Which value of the pressure gives Si (Ia-3) the required lattice parameter a

Let us find the pressure at which Si (Ia-3) reaches a lattice parameter a of 6.627 Å, to within 0.006 Å. We try settings one at a time, calculating each with GPAW at the PBE level. For this exercise, a calculation can be done at 0, 1.5, 3 and 4.5 GPa, but not in between or beyond these values.

At 0 GPa, the first calculation gives 6.670 Å. The value so far is too high. Since pressure usually shortens the lattice parameters, the next setting should be 3 GPa. It gives 6.590 Å. The last two runs define a straight line that meets the target at around 1.6 GPa. At 1.5 GPa, the closest setting, we get 6.626 Å. That is within the tolerance of the target, so no further runs are needed.